ZrGeO4 (I-4m2): mean nearest-neighbour distance against biaxial strain in the (110) plane

This search varies the biaxial strain in the (110) plane for ZrGeO4 (I-4m2). The target is a mean nearest-neighbour distance of 1.945 Å, give or take 0.002 Å. The calculations use r2SCAN in the unnamed plane-wave code. We can run at 0, +1.5, +3 and +4.5 %. No other settings are possible.

The first run, at 0 %, gives 1.923 Å.

The current value is too low. The next setting follows from physics, because stretching a crystal usually moves its atoms apart. We choose +1.5 %. It yields 1.934 Å.

A linear estimate from the last two runs points to about +3.0 %. We run at +3 %, the closest setting available. The result is 1.945 Å.

This is close enough to the target of 1.945 Å. The search is complete.